## Screening crystals of space group R-3m for a target maximum zone-centre phonon frequency without LO shift

The question is which of 10 crystals of space group R-3m has a maximum zone-centre phonon frequency without LO shift of 127.9 cm⁻¹, within 20.0 cm⁻¹. I calculate the maximum zone-centre phonon frequency without LO shift with MACE-MPA-0 in MACE 0.3.16, one candidate at a time. Earlier calculations give the bulk modulus for each candidate, listed below.

```
candidate	bulk modulus (GPa)
CdPbSe2	49
Ti2FePt3	198
Hf5SnN8	176
NbCrN2	276
TaNbSi2	115
CsIBr2	11
Li4HgP2	36
Zr3HfO8	235
Ni4CuAuSn2	154
MgAl2N2	157
```

For crystals of space group R-3m, earlier results show the bulk modulus and the maximum zone-centre phonon frequency without LO shift mostly rising together. I use this to pick the next candidate.

The first candidate is Ni4CuAuSn2, with a maximum zone-centre phonon frequency without LO shift of 188.2 cm⁻¹. Too high, so I move to a lower bulk modulus. CdPbSe2 has 49 GPa and comes out at 139.8 cm⁻¹. It falls within the tolerance, so this crystal is the one, found after two runs.